# Biaxial strain in its plane needed to reach a target minimum direct gap in Hf3TiS8 (single layer)

We look for the biaxial strain in its plane at which the minimum direct gap of Hf3TiS8 (single layer) equals 0.71 eV, allowing a tolerance of 0.02 eV. The answer comes from calculations with PBEsol in the unnamed plane-wave code. Calculations are available only at the following settings: -2, -1, 0, +1 and +2 %.

A first calculation at 0 % yields 0.55 eV.

This is too low, and with only one run it is not yet clear which way to go. A second run is therefore made at −2 %, giving 0.35 eV.

A linear estimate from the last two results puts the target near +1.6 %. We run the closest available setting, +2 %, and obtain 0.71 eV.

Since this lies within the tolerance, the search is finished.